For Mg2SiO4 (P-3m1), the biaxial strain in the (10-10) plane was sought at which the minimum direct gap equals 4.95 eV to within 0.03 eV, using VASP with PBEsol. Calculations are available only at -3, -1.5, 0, +1.5 and +3 %.

At 0 %, the first calculation yielded 4.68 eV. As the result lies below the target and the trend is not yet known, a second point was calculated at +3 %, with the result 4.33 eV.

Joining the last two results by a straight line puts the target at roughly -2.3 %. At -3 %, the nearest available setting, the result was 4.94 eV. The required value of 4.95 eV is reproduced within the tolerance. No further settings were tried.